**Screening crystals of the NiAs type by bulk modulus**

Among 13 crystals of the NiAs type, the task is to find one with a bulk modulus of 96.5 GPa, within 10.0 GPa. Candidates were run with MACE-MPA-0 in MACE, one by one. Below, each candidate is listed with its mean nearest-neighbour distance as found in earlier calculations.

| candidate | mean nearest-neighbour distance (Å) |
|---|---|
| CoRu | 2.58 |
| AlSb | 2.87 |
| NiS | 2.38 |
| SmGd | 3.58 |
| SmY | 3.57 |
| PtBi | 2.85 |
| NiTe | 2.68 |
| TaN | 2.23 |
| PbS | 3.02 |
| AlAs | 2.65 |
| TiN | 2.11 |
| SiGe | 2.64 |
| WN | 2.18 |

The choice is guided by earlier results for crystals of the NiAs type. In these, crystals with a larger mean nearest-neighbour distance mostly have a lower bulk modulus.

The search begins with NiS, which gives 134.7 GPa.

The result lies above the target. We therefore moved to a larger mean nearest-neighbour distance and tried CoRu (2.58 Å), which gives 249.7 GPa.

Here CoRu moved the result away from the target, against expectation from the rule of thumb. The mean nearest-neighbour distance alone does not settle it, and we go on. Since the value is too high, the next candidate should have a larger mean nearest-neighbour distance. That is PbS, at 3.02 Å, and it yields 47.7 GPa.

A straight-line estimate through the last two results lands at a mean nearest-neighbour distance of about 2.91 Å. Since AlSb, at 2.87 Å, is closest among the rest, it was run next and gave 51.2 GPa.

The value falls short, which points to a crystal with a smaller mean nearest-neighbour distance. Next is NiTe (2.68 Å), giving 93.0 GPa.

The search is finished: this is the crystal that was sought, found after five runs.